Finding the pressure that gives Ta2O5 (C2/m) the wanted refractive index at 193 nm

For Ta2O5 (C2/m), the task is to tune the pressure until the refractive index at 193 nm is 1.944 to within 0.004. The calculations were done with PBEsol in VASP 6.6.1. Keep in mind that runs are only possible at 0, 3, 6 and 12 GPa, so the answer has to be one of those settings.

At 0 GPa, the first calculation comes out at 1.924. Since the first run used an extreme setting and its value was too low, the search can only move one way from there. The next run, with 6 GPa, gave 1.946. That's within the tolerance, so the search is done. Interpolated between the runs, the setting for exactly 1.944 is about 5.45 GPa.